We sought the biaxial strain in the (001) plane at which the density of HfN (rock salt) reaches 14.22 g/cm³, within 0.03 g/cm³. The density was calculated with PET-OMat-S in UPET. Only -2.4, -1.6, -0.8 and 0 % are available as settings for the runs.

Starting at 0 %, we obtain 13.72 g/cm³. The current result is too low. Because stretching a crystal usually lowers its density, the search moved to -1.6 %, which gave 14.06 g/cm³. A straight line through the last two runs points to about -2.35 %. The run at -2.4 %, the nearest setting, gives 14.24 g/cm³. The target was 14.22 g/cm³, and this result is within the tolerance. The search ended after three runs.